Finding the biaxial strain in the (001) plane that gives SiGe5N8 (F-43m) a chosen mean nearest-neighbour distance

Which biaxial strain in the (001) plane gives SiGe5N8 (F-43m) a mean nearest-neighbour distance of 1.868 Å, within 0.002 Å? To find out, we calculate the mean nearest-neighbour distance with PBE in VASP at several settings. Only the settings -3, -2, -1 and 0 % are open to calculation, and no values in between can be tried.

The first run, at 0 %, gives 1.899 Å. So far the value is too high. Physics gives a clear hint here: stretching a crystal usually moves its atoms apart. Following that hint, we move to -2 % and obtain 1.879 Å. By a straight-line estimate from the two latest runs, we need about -3.1 %. The closest setting is -3 %, which gives 1.869 Å. This meets the tolerance, and no further runs are needed.